Sought: which of 9 crystals of space group Pmmm that contain silicon has a density of states near the Fermi level of 0.57 states/eV per atom, within 0.01 states/eV per atom. The density of states near the Fermi level is calculated with PBEsol in VASP 6.6.1, one candidate at a time. The candidates and their mean nearest-neighbour distance, taken from earlier calculations:

```
candidate,mean nearest-neighbour distance (Å)
Zr3NbSi4,2.6666
ZrHfV2Si4,2.5335
Ta3NbSi4,2.5803
Zn3Pt3Si2,2.6325
Hf2TiNbSi4,2.6197
Zr2TaWSi4,2.5998
Co3Pd3Si2,2.5226
Hf2TaVSi4,2.5828
ZrTa2NbSi4,2.6023
```

The choice was guided by earlier results for crystals of space group Pmmm that contain silicon: where the mean nearest-neighbour distance is larger, the density of states near the Fermi level is mostly lower.

First candidate: Zn3Pt3Si2. Result: 0.30 states/eV per atom.

Too low. Next comes Ta3NbSi4, whose mean nearest-neighbour distance is smaller (2.5803 Å). Result: 0.41 states/eV per atom.

Since the last value falls short of the target, a candidate with a smaller mean nearest-neighbour distance is chosen. ZrHfV2Si4 (2.5335 Å) gives 0.57 states/eV per atom.

This crystal meets the target. The search was completed in three runs.